Runs with PBE+D3 in CP2K are used to determine the share of Te replaced by Se at which MgCdTe2 (I-42d) has a density of 4.738 g/cm³, within 0.020 g/cm³. Results can only be obtained for 0, 25, 50 and 100 %.

The search begins at 25 %, which gives 4.688 g/cm³.

This is too low, and a single run does not show which way to move, so a second run is made at 0 %. It gives 4.742 g/cm³. That is close enough to the target of 4.738 g/cm³, and the search stops after two runs.